### Biaxial strain in the (0001) plane as a means to set the volume per atom of TlBiSe2 (R-3m)

For TlBiSe2 (R-3m), the volume per atom is to reach 28.968 Å³, within 0.060 Å³. The biaxial strain in the (0001) plane needed for this is found with PBEsol calculations in VASP. Values can be obtained at -2.4, -1.2, 0, +1.2 and +2.4 %, but not in between.

A first run is made at 0 %. The result is 28.783 Å³. So far the value is too low. It is known that stretching a crystal usually gives it more volume. The search therefore moves to +2.4 %, which gives 29.333 Å³. A straight line through the last two points crosses the target at about +0.8 %. The run at +1.2 %, the nearest setting, gives 29.068 Å³. The settings 0 % and +1.2 % are neighbours. The target of 28.968 Å³ lies between their results. Neither result is within the tolerance. The closest is +1.2 %, with 29.068 Å³. A straight line between the two results reaches the target at about +0.8 %.